Which of the crystals of two elements has the wanted density

Which of 16 crystals of two elements has a density of 1.3 g/cm³, within 0.3 g/cm³? The density is calculated for one candidate at a time with PBE in VASP 6.6.1. We know the mean atomic mass of all candidates beforehand. It is given in the table.

| candidate | structure | mean atomic mass (u) |
|---|---|---|
| Sn2C3 | Pn-3m | 54.7 |
| NaTi3 | Cu3Au type | 41.6 |
| Co3O | Cu3Au type | 48.2 |
| SeS | zinc blende | 55.5 |
| Si3P4 | Ama2 | 29.7 |
| NiO2 | C2/m | 30.2 |
| ZrO2 | C2/m | 41.1 |
| SbP3 | P3 | 53.7 |
| SiN | R3m | 21.0 |
| GaTl2 | I4/mmm | 159.5 |
| Mo3H | I-4m2 | 72.2 |
| TiNb3 | Cu3Au type | 81.6 |
| MgH2 | I4_1/amd | 8.8 |
| Ga4O | I4/mmm | 59.0 |
| In2Sb | Pnnm | 117.1 |
| TiC | R3m | 29.9 |

Earlier results for crystals of two elements show that those with a higher mean atomic mass mostly have a higher density. This trend guides the choice of the next candidate.

Starting with NaTi3, we obtain 3.7 g/cm³. This is too high, so a crystal with a lower mean atomic mass comes next. It is MgH2, with a mean atomic mass of 8.8 u, and it gives 1.3 g/cm³. MgH2 meets the target of 1.3 g/cm³ with 1.3 g/cm³, after two runs.